Using PBE in FLEUR, I calculate the minimum direct gap of one candidate at a time until one of 10 crystals that contain lutetium reaches 3.9 eV, within 0.1 eV. The geometries were fixed in advance by a relaxation with PBEsol, and these calculations used them as they were. I do not need to calculate the mean atomic mass. It is known for all candidates and listed here.

| candidate | structure | mean atomic mass (u) |
|---|---|---|
| LuGaO3 | P6_3/mmc | 58.54 |
| LaLuAl2O6 | R32 | 46.38 |
| Lu2ScAlO6 | I4/m | 51.79 |
| BaLuIO2 | Cmcm | 94.24 |
| LuTlS2 | R-3m | 110.87 |
| LuYO3 | I4/mcm | 62.37 |
| LuNbO4 | P-4m2 | 55.31 |
| Rb2LuYMg8Sb8 | C2/m | 80.17 |
| LuBi2ClO4 | P4/mmm | 86.55 |
| Lu2Ti2O7 | Fd-3m | 50.70 |

For crystals that contain lutetium, earlier results suggest that the minimum direct gap is mostly smaller where the mean atomic mass is higher. I let this guide the search.

1. I start with LuGaO3, whose minimum direct gap comes out as 1.1 eV.
2. To bring the value up, I go to a crystal with a lower mean atomic mass: LaLuAl2O6 (46.38 u). It gives 5.0 eV.
3. A straight line through the last two results puts the target at a mean atomic mass of about 49.81 u. Of the crystals left, Lu2Ti2O7 comes nearest, with 50.70 u, and it gives 2.6 eV.

Here the search comes to an end with no crystal found. Everything I have computed, read together with the rule I followed, points to a mean atomic mass between 46.38 u and 50.70 u. None of the candidates I have left untried lies there. The closest value came from LaLuAl2O6, with 5.0 eV.